We determine the strain along [100] under uniaxial stress for which the mean nearest-neighbour distance of Al2GaInN4 (Pm) comes to 1.927 Å, within 0.001 Å, by a sequence of calculations with PBEsol in ABINIT. At settings other than -0.75, 0, +0.75 and +1.5 %, no runs could be done.

The first run, at 0 %, gives 1.930 Å. The current result is too high, and stretching a crystal usually moves its atoms apart. This fixes the side on which the next setting is chosen. At -0.75 % the calculation gives 1.927 Å. With this value the tolerance is met, and the search is complete.